Search over biaxial strain in the (0001) plane for a target in-plane stress of ZrHfS4 (P-3m1)

At which biaxial strain in the (0001) plane does the in-plane stress of ZrHfS4 (P-3m1) reach 2.789 GPa, within 0.300 GPa? LDA calculations in VASP 6.6.1 answer this. Only -1.6, -0.8, +0.8 and +1.6 % are available as settings for the runs.

Starting point: -1.6 %, giving -2.935 GPa. The current result is too low. Because more stretching needs more tensile stress, the step goes to -0.8 %. It gives -1.412 GPa. The linear estimate from the last two runs is about +1.41 %, so the next run is at +1.6 %, the closest available setting: 2.626 GPa. The result is close enough to 2.789 GPa, and the search ends here.